## Determination of the pressure that sets the volume per atom of Pb2CBr2O3 (P4/mbm)

Target: a volume per atom of 18.19 Å³ for Pb2CBr2O3 (P4/mbm), within 0.10 Å³. Variable: pressure. Method: PET-MAD-S 1.6 in UPET. Only the settings 0, 2.5, 5 and 7.5 GPa are accessible to the calculations.

At 0 GPa, the first calculation yields 20.09 Å³. So far the result is too high. It is known that pressure lowers the volume per atom. The next setting is therefore 2.5 GPa, and it yields 19.04 Å³. The last two runs define a straight line that meets the target at about 4.5 GPa. At 5 GPa, the nearest setting available, the result is 18.25 Å³. The value is within the tolerance. The search ends.